The search covers 15 crystals that contain tungsten, and ends when a candidate with a Debye temperature of 375.0 K, within 10.0 K, is found. Each PBEsol calculation is done in the unnamed plane-wave code. Each candidate's volume per atom is already known from earlier work and is given in the table below.

\begin{tabular}{lrr}
\hline
candidate & structure & volume per atom (Å³) \\
\hline
CrW3C2N2 & Fmm2 & 9.67 \\
NbAlWC & P6\_3mc & 13.65 \\
TiTaRuW & F-43m & 15.28 \\
RuWMo2 & Heusler & 15.02 \\
Pt4W & I4/m & 15.00 \\
NbW8 & I4/mmm & 15.86 \\
ZrAlWC & P-6m2 & 14.74 \\
CrWSi4 & C2/m & 12.55 \\
TaW3 & P4\_2/mmc & 16.36 \\
HfVWC2 & R3m & 11.80 \\
TiAlWC & P6\_3mc & 13.15 \\
TaVRuW & F-43m & 14.80 \\
TiTaWC3 & Imm2 & 10.32 \\
TiW2CN2 & P-6m2 & 9.92 \\
K3W4O12 & Im-3m & 12.36 \\
\hline
\end{tabular}

Earlier results for crystals that contain tungsten show that those with a larger volume per atom mostly have a lower Debye temperature, which guides the choice of candidate. NbAlWC is tried first and gives 511.2 K. The result exceeds the target, so a crystal with a larger volume per atom is needed. TiTaRuW, with 15.28 Å³, gives 332.1 K. A straight line through the last two results puts the target at a volume per atom of about 14.89 Å³. Of the candidates left, TaVRuW comes nearest (14.80 Å³), and it gives 373.1 K. This crystal is therefore the one that was looked for, and no further candidates need checking.